## Which of the crystals of four elements came closest to the wanted effective hole mass

In this example we had 12 crystals of four elements and wanted to find one with an effective hole mass of 0.59 mₑ, within 0.06 mₑ. We calculated the effective hole mass with SCAN in GPAW 26.7.0, one candidate at a time. All structures had been relaxed with PBEsol before we ran the calculations described here. Earlier calculations had given us the minimum direct gap for each candidate. The table below lists them.

```
candidate           minimum direct gap (eV)
Al2BAs2P (P3m1)                       0.903
ZrTiGe2O6 (P4mm)                      2.979
Al4Ga2As5P (P3m1)                     1.386
Al2InAs2P (P3m1)                      1.372
Zn4TeSeS2 (P3m1)                      0.687
Al2CuAgSe4 (I-4)                      1.407
Sc2InBiO6 (Cm)                        3.011
Ga2In4As3P3 (Cm)                      0.560
Cs2YAgCl6 (P4/mmm)                    2.713
AlGaSbAs (R3m)                        0.734
CsPbBrCl2 (P4/mmm)                    1.874
ZrHfGe2O8 (I-4m2)                     4.953
```

Among crystals of four elements, a larger minimum direct gap had mostly gone together with a larger effective hole mass in earlier results. This pattern helped us decide which candidate to try.

We started with Zn4TeSeS2. Its effective hole mass was 0.30 mₑ. The result was below the target. We therefore picked Al2InAs2P, with a larger minimum direct gap of 1.372 eV, and got 0.23 mₑ. Here the rule of thumb failed: the result for Al2InAs2P was further from the target than before. Other things besides the minimum direct gap played a part, so we went on. Since the value was too low, the next candidate needed a larger minimum direct gap. We took CsPbBrCl2 (1.874 eV), which gave 0.18 mₑ. With CsPbBrCl2 the value went the wrong way, even though the rule of thumb said otherwise. The minimum direct gap was clearly not the only factor. We kept searching. We were below the target. Following the rule of thumb, we tried Cs2YAgCl6, whose minimum direct gap of 2.713 eV is larger. The result was 0.57 mₑ. Since this matched the target of 0.59 mₑ closely enough, we had found the crystal we wanted.